# Setting the longitudinal speed of sound of CdSe (zinc blende) through the choice of share of Se replaced by S

Target: a longitudinal speed of sound of 4.21 km/s for CdSe (zinc blende), give or take 0.03 km/s. The setting to find is the share of Se replaced by S. Calculations are done with r2SCAN in VASP. The available settings are 0, 25, 50, 75 and 100 %. There are no runs at any other setting.

At 50 %, the result is 3.90 km/s.
Too low, and one run alone gives no direction. At 25 % the result is 3.74 km/s.
On a straight line through the last two results, the target sits at about 98 %. At 100 %, the nearest setting, we get 4.21 km/s.
That meets the target of 4.21 km/s within the tolerance, which ends the search.